This search looks for the biaxial strain in the (10-10) plane that brings the volume per atom of CrSb (NiAs type) to 19.408 Å³ within 0.050 Å³. All runs use PBEsol in VASP 6.6.1. Only the settings 0, +1.2, +2.4 and +3.6 % were available for the runs.

At 0 %, the first run yields 19.315 Å³. It is known that stretching a crystal usually gives it more volume. With the current value too low, this points to +1.2 %, and the result there is 19.570 Å³. Between 0 % and +1.2 %, two neighbouring settings, the result passes through 19.408 Å³, but neither one lies within the tolerance. The nearest result is 19.315 Å³ for 0 %. A straight line between them would reach the target at roughly +0.4 %.